The task was to find the biaxial strain in the (10-10) plane at which the volume per atom of LiNbO2 (P6_3/mmc) reached 9.64 Å³, within 0.03 Å³. This was determined with SOGGA calculations in VASP. Runs were possible only at -2, -1, 0, +1 and +2 %.

At 0 %, the initial run yielded 9.33 Å³.

Because stretching a crystal usually gives it more volume, and because the value so far was too low, the search continued with +1 %. This run gave 9.48 Å³.

A linear estimate from the last two results put the target at about +2.1 %. The run was made at +2 %, the closest setting, and gave 9.63 Å³.

The result met the target of 9.64 Å³ within the tolerance, so no further runs were made.